Target band gap of As2Se3 (single layer): scan over strain along a shortest lattice vector under uniaxial stress

The task was to find the strain along a shortest lattice vector under uniaxial stress at which the band gap of As2Se3 (single layer) reached 1.329 eV, within 0.020 eV. This was answered with calculations using HSE06+D3(BJ) in VASP 6.6.1. The geometries came from an earlier relaxation with LDA. Runs could be carried out only at -2.4, -1.2, 0, +1.2 and +2.4 %.

The search began with a run at 0 % and a result of 1.285 eV. The value was below the target. Since a single run gave no direction, we tried +1.2 % next, which gave 1.196 eV. The result moved further from the target, so the search switched direction to -2.4 %, giving 1.423 eV. A linear estimate from the last two runs put the target at about -0.9 %, so we ran at -1.2 %, the closest setting available. It gave 1.368 eV. The search ended without a match. Between -1.2 % and 0 %, which are neighbours among the available settings, the result crossed 1.329 eV, yet neither value was close enough. Of the two, -1.2 % was closer with 1.368 eV. Interpolating linearly gave an estimate of about -0.6 %.